### Selection among crystals of space group P4/mmm that contain copper by phonon-limited resistivity at 300 K

Which of the 13 crystals of space group P4/mmm that contain copper has a phonon-limited resistivity at 300 K of 4 μΩ cm, to within 1 μΩ cm? Calculations with PBEsol in the unnamed code answer this, taking one candidate at a time.

Earlier calculations give the following values of Fermi velocity for the candidates.

```
candidate  mean Fermi velocity (×10⁵ m/s)
InCuAu2                            11.840
InCuPd2                             6.492
Hf2AlCu                             3.907
TaAl2Cu                             6.501
AlCu3                               9.982
InNiCu2                             5.969
SrCuO2                              6.707
NiCu3                               4.994
TaCuIr2                             5.578
TaCo2Cu                             4.178
CaCuO2                              6.742
CuRu3                               3.958
AlCuRh2                             2.753
```

The choice is guided by earlier results for crystals of space group P4/mmm that contain copper, in which a higher Fermi velocity was mostly accompanied by a lower phonon-limited resistivity at 300 K. CaCuO2 is calculated first. Its phonon-limited resistivity at 300 K is 6 μΩ cm. Too high. Next: AlCu3, with a higher Fermi velocity (9.982 ×10⁵ m/s). Result: 4 μΩ cm. With this result the crystal matches the target of 4 μΩ cm within the tolerance, and the search stops.